Among 15 crystals that contain phosphorus, the aim is to find one with a density of 4.13 g/cm³, within 0.10 g/cm³, calculating one candidate at a time with PBE in the unnamed plane-wave code. Already known for all candidates, the mean atomic mass is collected in the table below.

```
candidate           mean atomic mass (u)
Ga5InP6 (Cm)                          54
NiP (NiAs type)                       45
CaBe2P2 (P-3m1)                       24
GaIn3As2P2 (Fmm2)                     78
Al4GaAs4P (R3m)                       51
Al6Sb3AsP2 (Cm)                       55
Ga2SbP (Pmc2_1)                       73
Al2Ga4As3P3 (Cm)                      54
Zn2CdSb2P4 (P-42m)                    68
GaP (R-3m)                            50
In6SbAs2P3 (Cm)                       88
Al4GaP5 (Imm2)                        33
Nb4PC2S (P-6m2)                       57
Ga6SbAs3PN (Cm)                       67
AsPO4 (Cmcm)                          28
```

For crystals that contain phosphorus, earlier results indicate that a higher mean atomic mass usually comes with a higher density. The search uses this as a guide.

Starting with Al4GaAs4P, the calculation gives 3.67 g/cm³.

Since the value is too low, a crystal with a higher mean atomic mass is chosen next. This is Nb4PC2S, with 57 u, and it gives 6.93 g/cm³.

Too high a result points to a lower mean atomic mass, and Ga5InP6, at 54 u, is calculated next, yielding 4.13 g/cm³.

Since the result is close enough to the target of 4.13 g/cm³, this is the crystal sought, found after three runs.